Among 10 crystals that contain gallium, we look for one whose band gap comes to 0.976 eV, with a tolerance of 0.100 eV. We compute the band gap candidate by candidate, using r2SCAN in VASP. Before these calculations, we relax the crystal structures with PBEsol. The table below lists the known mean atomic mass of each candidate.

```
candidate   structure  mean atomic mass (u)
Ga4AsPN2           Pm                 51.60
GaFe3P          Pm-3m                 53.65
Ga2In3Sb5         R3m                109.27
AlGa2In3N6       Amm2                 49.58
Ga2PN          Pmn2_1                 46.11
YScGaAu         F-43m                100.14
Al2GaBN4        I-42m                 23.82
Al2GaBAs4          Cm                 54.27
Sc3GaIn2N6       P2/m                 43.19
ZnGa2S4           I-4                 47.58
```

The choice follows a trend from earlier results. In crystals that contain gallium, the band gap is mostly smaller when the mean atomic mass is higher.

We begin the search with Ga4AsPN2. Its band gap comes out as 0.000 eV. This is below the target, so we pick a crystal with a lower mean atomic mass next: Al2GaBN4, with a mean atomic mass of 23.82 u. It gives 3.619 eV. From a linear estimate based on the last two results, we expect the target near a mean atomic mass of 44.11 u. The nearest remaining candidate is Sc3GaIn2N6, at 43.19 u, which yields 1.758 eV. The last two results suggest, by a straight line, a mean atomic mass of about 51.33 u for the target. Among the candidates left, AlGa2In3N6 (49.58 u) is nearest, and its result is 0.927 eV. That is close enough to 0.976 eV, and the search ends with this crystal.